At what strain along [11-20] under uniaxial stress does the transverse strain of Al2Ga2AsN3 (P3m1) come to 0.52 %, within 0.05 %? To find out, calculations were run with PBE+D4 in CP2K 2026.2. Calculations are available only at the settings -2, -1, +1 and +2 %.

At +2 %, the first calculation yields -0.46 %.

The value so far is too low. Since a crystal that is stretched in one direction usually shrinks across it, the next run used -1 %, which gave 0.25 %.

A straight line through the last two runs reaches the target at about -2.1 %. The nearest available setting is -2 %, which gives 0.50 %.

The result falls within the tolerance, which ends the search after three runs.